For Zr2Ti2CrN5 (Immm), we search for the strain along [100] under uniaxial stress that gives a density of 6.165 g/cm³ within 0.009 g/cm³. The calculations use PET-OMat-S in UPET. Calculations are possible at 0, +1.5, +3 and +4.5 % and at no intermediate or further settings.

We start at +3 % and obtain 6.148 g/cm³. So far the result is too low, and stretching a crystal usually lowers its density. The search therefore continues with +1.5 % and obtains 6.194 g/cm³. Neither +1.5 % nor +3 % gives a result within the tolerance, although the target of 6.165 g/cm³ lies between them and no setting exists in between. The nearest result belongs to +3 %, with 6.148 g/cm³, and a straight line through both results meets the target at approximately +2.4 %.